At what biaxial strain in the (0001) plane does MgZnO2 (P3m1) have an elastic constant C33 of 211.9 GPa, within 5.0 GPa? Calculations with PBEsol in Quantum ESPRESSO 7.5 answer this. Calculations are available only at the following settings: -2, -1, 0, +1 and +2 %.

A first calculation at 0 % returns 170.2 GPa. This is too low. A single run does not show which way to go, so a second run is made at +1 %. It gives 146.4 GPa. On a straight line through the previous two results the target falls at about -1.8 %. Running at -2 %, the nearest setting, gives 214.7 GPa. The search is complete after three runs, since the result lies within the tolerance.